We used tblite with GFN1-xTB to work out which share of P replaced by As gave InP (zinc blende) a density of 4.96 g/cm³, allowing 0.05 g/cm³ either way. Only the settings 0, 25, 50, 75 and 100 % are admissible for the calculations.

We started at 100 % and got 5.59 g/cm³. That first run, at the outermost setting, gave a value that was too high. Nothing lay past it, so we went the other way to 50 %, and the result was 5.11 g/cm³. Going by a straight line through the two latest results, the target sat at roughly 34 %. The closest setting on offer was 25 %, which came out at 4.84 g/cm³. We had bracketed 4.96 g/cm³ between the neighbouring settings 25 % and 50 %, but both results missed it by more than the tolerance. 25 % was the closer, with 4.84 g/cm³. If we drew a straight line between the two, it met the target at around 36 %.

To keep track, we put all of those runs into one table, in the order we ran them.

| share replaced (%) | density (g/cm³) |
|---|---|
| 100 | 5.59 |
| 50 | 5.11 |
| 25 | 4.84 |